Finding a crystal with the required minimum direct gap among crystals of four elements

Find which of 10 crystals of four elements has a minimum direct gap within 0.20 eV of 4.40 eV. Each candidate is calculated in turn, using HSE06 in VASP 6.6.1. The geometries used here come from relaxations with PBEsol. Each candidate's mean atomic mass is already available and is listed here.

```
candidate   structure  mean atomic mass (u)
ZrCdAu6Se6         R3                   133
YScInN3          Imm2                    48
HfTi2Pb3O9       Pmm2                    69
AlGa2InSb4       Pmm2                    96
Al2GaInO6       P-3m1                    33
HfTa2PbSe8         Cm                   115
Pb4TeSe2S        P4mm                   143
NbIn2SbO8          P2                    48
Rb2GeSnI6      P4/mmm                   112
CaH12Cl2O6       P321                    10
```

Earlier results suggest that, for crystals of four elements, a higher mean atomic mass usually comes with a smaller minimum direct gap, so we choose accordingly.

The first candidate is HfTa2PbSe8. Its minimum direct gap comes out at 1.15 eV.

The result is too low, so a crystal with a lower mean atomic mass comes next: NbIn2SbO8, with a mean atomic mass of 48 u. It gives 4.26 eV.

This is the crystal we were looking for, so the search ends here.